We require a crystal, from 10 crystals of three elements, whose density is 4.52 g/cm³ (tolerance 0.40 g/cm³). Each candidate is calculated in turn with SIESTA at the PBE level.

For guidance, the mean atomic mass of each candidate, already known, is tabulated below.

```
candidate  structure  mean atomic mass (u)
V2Cd2O7         C2/m                  39.9
Cu2PtRh         P3m1                 106.3
MnHgSe2          R3m                 103.4
Co2PI          P-6m2                  68.9
Cd3HgTe4         R3m                 131.0
CaMg3O4        Pm-3m                  22.1
CaTiO3          Amm2                  27.2
MgSiAs2         R-3m                  50.6
YPdC2           Amm2                  54.8
NbNiPt          Imm2                 115.6
```

Earlier results for crystals of three elements show that those with a higher mean atomic mass mostly have a higher density. This guides the choice of candidates.

Cu2PtRh was calculated first and gives 12.89 g/cm³. Being too high, this points towards a lower mean atomic mass. The candidate CaTiO3, with a mean atomic mass of 27.2 u, gives 3.77 g/cm³. The last two results, joined by a straight line, point to a mean atomic mass of about 33.7 u. V2Cd2O7, with 39.9 u, is the closest remaining candidate and gives 4.50 g/cm³. This is the crystal sought, and the search ends after three runs.